Target for Si2GeSn3 (P3m1): a volume per atom of 28.95 Å³, within 0.04 Å³. I change the biaxial strain in the (10-10) plane and calculate each setting with PBE in VASP 6.6.1. My runs have to be done at one of -1, -0.5, 0, +0.5 and +1 %.

The first run, at 0 %, gives 28.57 Å³.

So far the result is too low. I know that stretching a crystal usually gives it more volume, so the next setting to try was +0.5 %. It gave 28.75 Å³.

By a straight line through the last two results, the target lies at about +1.06 %. I ran the nearest setting, +1 %, and got 28.97 Å³.

That matches 28.95 Å³ within tolerance. Done.